Finding a crystal with a given band gap among crystals that contain gallium

Goal: a band gap of 1.623 eV, within 0.080 eV. Candidates: 15 crystals that contain gallium. Method: SCAN in VASP, one candidate per run. The geometries used here were relaxed with another method, PBEsol.

The mean atomic mass of each candidate is already known:

```
candidate     structure  mean atomic mass (u)
MgGa2In2CdO8         Cm                    45
GaIn3Bi3As         Pmm2                   140
GaInSbP              Pm                    84
Ga2SbP            P-4m2                    73
GaCd2AgO4          P2/m                    58
Ga2In4As5P           Cm                    84
K2NaGaAs2          Ibam                    53
AlGaInP3           Pmm2                    51
YGa2InO6          P-3m1                    44
Al4Ga2As5N         P3m1                    53
AlGaInSb3          P3m1                    96
GaAlAs2          Pmn2_1                    62
ScGa2InN4            P1                    44
Ga2InBi2P         I-4m2                   117
GaAgTeO             R3m                    80
```

The rule for crystals that contain gallium is simple. A higher mean atomic mass mostly comes with a smaller band gap. So mean atomic mass guides the search.

K2NaGaAs2 is calculated first. Its band gap is 1.332 eV.

The result is below the target. We pick a crystal with a lower mean atomic mass. This is YGa2InO6, at 44 u. It gives 2.428 eV.

A straight line through the last two results puts the target at a mean atomic mass of about 51 u. Of those left, AlGaInP3 comes nearest, with 51 u. It gives 1.602 eV.

This is the crystal we were looking for.